The goal is a mean nearest-neighbour distance of 1.9683 Å, within 0.0006 Å, for Li2TaNbO6 (C2/m). The setting to adjust is the strain along [100] under uniaxial stress, and each run uses PBEsol in VASP 6.6.1. You may choose from -2.4, -1.2, 0, +1.2 and +2.4 %, and no other settings are possible.

The first run, at 0 %, gives 1.9760 Å. So far the result is too high, and it is known that stretching a crystal usually moves its atoms apart. The search therefore continues with −2.4 % and obtains 1.9681 Å. The target of 1.9683 Å is now met within the tolerance, and the search is complete.